For MgZnO2 (P4/mmm) we are looking for the biaxial strain in the (110) plane that gives a mean nearest-neighbour distance of 2.067 Å, with a tolerance of 0.002 Å. The calculations use rigid-ion Morse in LAMMPS. The settings we can run are 0, +0.8, +1.6 and +2.4 %, and those are the only ones available to us.

A first run at 0 % gives 2.102 Å. Since the first run sat at one end of the range and its value was already too high, there is only one direction left to go. So we move to +1.6 %, which gives 2.079 Å. The linear estimate from the last two runs is about +2.43 %. We take +2.4 %, the nearest setting we have, which gives 2.068 Å. Close enough, so no further runs are needed.